Among 12 crystals that contain calcium, a crystal is sought whose effective electron mass is 0.24 mₑ, within 0.04 mₑ. Each candidate is calculated in turn with PBEsol, using VASP. The band gap of every candidate is known from previous calculations and is tabulated as follows.

```
candidate          structure  band gap (eV)
NaCaYCu2S4             P-42m          1.249
CaAsO3                 Fm-3m          0.371
CaPbTe2                 R-3m          1.396
SrCaHfSnO6             F-43m          3.820
CsCaF3      cubic perovskite          7.055
Ca4PdS6                 R-3c          0.690
CaZnTe2                 R-3m          0.311
Ca2OsH6                Fm-3m          2.624
Rb2CaH4               I4/mmm          3.108
CaWO4               I4_1/amd          4.324
CaSiO3      cubic perovskite          3.865
Ca2TeSeO6                 Pm          1.857
```

Among crystals that contain calcium, a larger band gap has in earlier results mostly gone with a larger effective electron mass. The search makes use of this.

The first candidate is Ca2OsH6, whose effective electron mass comes out as 0.69 mₑ.

Since the result is too high, Ca4PdS6 is chosen next for its smaller band gap of 0.690 eV. The result is 0.34 mₑ.

The result exceeds the target, so the search turns to a smaller band gap. With CaZnTe2, whose band gap is 0.311 eV, the value is 0.24 mₑ.

This matches the target of 0.24 mₑ within the tolerance, so the search is complete.